Exercise: at which share of Sn replaced by Ge does the band gap of Sn3SeS5 (single layer) reach 0.898 eV, within 0.040 eV? We answer this with revPBE calculations in GPAW. All structures had been relaxed with PBE before these calculations were made. Consider only 0, 33.3, 66.7 and 100 %, since runs at any other setting are not possible here.

Start with 0 %. The result is 1.490 eV. At the outermost setting the value is too high. The remaining candidates all lie on one side, and the next is 33.3 %. This run gives 1.197 eV. Drawing a straight line through the last two results puts the target near 67 %. The closest setting available is 66.7 %. It gives 0.919 eV. This lies within the tolerance, and the search ends.